## Strain along [0001] under uniaxial stress and the density of Al3Ag2 (P-3m1)

This section asks one question. What strain along [0001] under uniaxial stress gives Al3Ag2 (P-3m1) a density of 5.426 g/cm³, within 0.005 g/cm³? Runs with PET-OMat-S in UPET settle it. Only the settings -4.5, -3, -1.5 and 0 % are available for runs.

At 0 %, the first run yields 5.388 g/cm³. A value that is too low calls for a change of setting. Since stretching a crystal usually lowers its density, the change went toward -3 %. This gave 5.455 g/cm³.

By a linear estimate from the last two runs, the target lies near -1.7 %. The closest setting is -1.5 %. Its result is 5.424 g/cm³. The value falls within the tolerance. The search took three runs in all.

The runs are collected below in the order in which they were done.

```
strain (%),density (g/cm³)
0,5.388
-3,5.455
-1.5,5.424
```